### Which of the crystals that contain aluminium has the wanted maximum zone-centre phonon frequency without LO shift?

We have 12 crystals that contain aluminium and want one with a maximum zone-centre phonon frequency without LO shift of 754.96 cm⁻¹, within 20.00 cm⁻¹. The maximum zone-centre phonon frequency without LO shift is calculated for one candidate at a time, with MACE-MPA-0 using MACE 0.3.16.

Earlier calculations already give the bulk modulus of each candidate, as listed in the table below.

| candidate | structure | bulk modulus (GPa) |
|---|---|---|
| TaAlCu | Imma | 190 |
| ZnAl5O8 | F-43m | 206 |
| Sc3AlO6 | R-3 | 179 |
| ScAl2BiO6 | P-3m1 | 165 |
| ScAl6GaN8 | C2/m | 229 |
| Al5SbP4 | I-4 | 88 |
| Al3CoNiCu | Amm2 | 137 |
| Al7Ni3WMo | P312 | 135 |
| Al2GaBSb4 | Pmm2 | 57 |
| AlGe2Sn | Pmm2 | 64 |
| Zn2AlNi3 | P4/mmm | 142 |
| AlIn5As6 | Cm | 55 |

Since earlier results for crystals that contain aluminium show that a higher bulk modulus mostly goes with a higher maximum zone-centre phonon frequency without LO shift, we can use the bulk modulus to guide the choice. We begin with Al7Ni3WMo. Its maximum zone-centre phonon frequency without LO shift comes out as 321.20 cm⁻¹. That is too low, so the next candidate should have a higher bulk modulus: ScAl6GaN8, at 229 GPa. It gives 767.42 cm⁻¹. With 767.42 cm⁻¹, ScAl6GaN8 reaches the target of 754.96 cm⁻¹, after two runs in all.